Calculations with PBEsol in VASP 6.6.1 are used to locate the biaxial strain in the (100) plane at which Ag2SO4 (Fddd) has a volume per atom of 13.412 Å³, within 0.006 Å³. Calculations are available only at -3, -2, -1 and 0 %.

The first run, at -3 %, gives 13.390 Å³. It is known that stretching a crystal usually gives it more volume. Given a result that is too low, the search continued with -1 %, which gave 13.429 Å³. From a linear estimate through the last two points, the target lies at about -1.9 %. The next run therefore uses -2 % and gives 13.397 Å³. Between -2 % and -1 % no further setting is available, and neither of their results lies within the tolerance of the target value. The target, 13.412 Å³, would be reached at about -1.5 % on a straight line between them. The closest result is that of -2 %, 13.397 Å³.

The table that follows gives each run from the preceding description in chronological order.

| strain (%) | volume per atom (Å³) |
|---|---|
| -3 | 13.390 |
| -1 | 13.429 |
| -2 | 13.397 |